Adjusting biaxial strain in the (0001) plane to reach a target volume per atom in HgTe (P3_221)

Target for this search: a volume per atom of 30.52 Å³ for HgTe (P3_221), within 0.03 Å³, set by choosing the biaxial strain in the (0001) plane. The runs are done with PBE+D3 in SIESTA. For now, the runs are limited to the settings 0, +0.75, +1.5 and +2.25 %.

A first run at +1.5 % comes out at 30.91 Å³. At present the value is too high. Physics tells us that stretching a crystal usually gives it more volume, so +0.75 % comes next. Its result is 30.73 Å³. Using a straight line through the two latest results gives about -0.13 %, and the run at 0 %, the nearest setting, gives 30.52 Å³. Here the result falls within the tolerance around the target 30.52 Å³, and the search ends.

For reference, all runs carried out so far are collected here in the order they were made.

```
strain (%)  volume per atom (Å³)
1.5                        30.91
0.75                       30.73
0                          30.52
```